## Tuning the band gap of SnS (Pnma) through the biaxial strain in the (001) plane

Which biaxial strain in the (001) plane brings the band gap of SnS (Pnma) to 1.22 eV, within 0.01 eV? r2SCAN calculations in VASP 6.6.1 give the answer. The only available settings are -1.6, -0.8, 0, +0.8 and +1.6 %.

First run at 0 %: 1.17 eV. Too low. One run gives no direction, so the second is at +1.6 %, giving 1.29 eV. From the last two runs, a straight line points to about +0.67 %. Running at the nearest setting, +0.8 %, gives 1.22 eV. This is within tolerance of the target, so the search ends.